Sought here is the thickness of a film with (11-20) faces at which RuWN2 (P3m1) attains a surface energy of 1.79 J/m², within 0.01 J/m², as calculated with LDA in VASP 6.6.1. Only the following settings are available for the runs: 4.2, 5.6, 7.1 and 8.5 Å.

At 4.2 Å, the first run gives 1.90 J/m².

A value that is too high, from a first run at an extreme setting, leaves settings on one side only. Next in line was 7.1 Å, which gave 1.80 J/m². Since the result falls within the tolerance of the target, the search ends.